Search over biaxial strain in the (0001) plane for a chosen density of KNaI2 (R-3m)

Aim of these runs: find the biaxial strain in the (0001) plane at which the density of KNaI2 (R-3m) comes to 3.448 g/cm³ within 0.010 g/cm³. Method: PBEsol, program: GPAW. Runs are possible at -3, -1.5, 0, +1.5 and +3 % only, so I have to work with those points.

Starting point: −1.5 %, giving 3.549 g/cm³. Stretching a crystal usually lowers its density. With the current value too high, that points me to +1.5 %, and the run there gives 3.446 g/cm³. The result matches the target of 3.448 g/cm³ closely enough, so I end the search. Interpolated between the runs, the value would be exactly 3.448 g/cm³ at roughly +1.44 %.